**Candidates for a given effective hole mass from sheets that contain indium**

This search covers 9 sheets that contain indium. The target is an effective hole mass of 3.6 mₑ, within 0.1 mₑ. LDA calculations in SIESTA 5.4.2 are run for one candidate at a time. The geometries used here come from an earlier relaxation with r2SCAN+D3(BJ). For each candidate, the band gap is already available from earlier calculations. These values are collected in the following table.

| candidate | form | band gap (eV) |
|---|---|---|
| InSe | 4 layers | 1.3 |
| In2TeSe | 2 layers | 0.9 |
| GaInSe2 | 2 layers | 1.0 |
| Ga3In3Te2Se4 | single layer | 1.3 |
| GaIn3Te4 | single layer | 1.4 |
| In2Se3 | single layer | 1.2 |
| InTe | single layer | 1.5 |
| In2SeS | single layer | 1.6 |
| Ga3InSe4 | 2 layers | 1.2 |

The choice of candidates follows a trend seen in earlier results for sheets that contain indium. In these, a larger band gap usually comes with a larger effective hole mass.

The calculation for InTe comes first. It yields 3.2 mₑ. The value is below the target. The next candidate needs a larger band gap. In2SeS has 1.6 eV and gives 3.6 mₑ. This crystal meets the requirement. The search ends after two runs.